# Finding a set ionisation energy among films that contain gallium

The question is which of 8 films that contain gallium reaches an ionisation energy of 7.066 eV, within 0.020 eV. Each candidate is calculated in turn, with r2SCAN+D3(BJ) in GPAW. Before these calculations, the structures had been relaxed with r2SCAN. The band gap of every candidate is known from earlier calculations:

| candidate | crystal structure | film | band gap (eV) |
|---|---|---|---|
| AlGa4As5(010) | Cm | 4.0 Å | 2.0 |
| AlGa2As2P(010) | Imm2 | 7.9 Å | 1.4 |
| AlGaPN(11-20) | P3m1 | 8.7 Å | 1.1 |
| AlGaInP3(010) | Cm | 7.9 Å | 1.7 |
| AlGa2SbAs2(100) | I-4m2 | 8.2 Å | 1.0 |
| GaInAs2(11-20) | R3m | 4.2 Å | 1.9 |
| Ga2Te5(100) | I4/m | 7.9 Å | 1.5 |
| Ga2O3(0001) | R-3c | 9.0 Å | 3.5 |

For films that contain gallium, earlier results link band gap and ionisation energy. A larger band gap mostly comes with a higher ionisation energy. The choice below follows this.

1. AlGaInP3(010) is calculated first. The ionisation energy is 5.727 eV.
2. The result is too low. Next is a crystal with a larger band gap: AlGa4As5(010), with 2.0 eV. It gives 5.597 eV.
3. The result for AlGa4As5(010) moved away from the target. This goes against the rule of thumb. So the band gap is not all that counts. The search goes on. Since the result falls short of the target, the next candidate should have a larger band gap. Ga2O3(0001) is chosen (3.5 eV), and 7.056 eV is obtained.

The result is within the tolerance. This crystal is the answer. The search took three runs.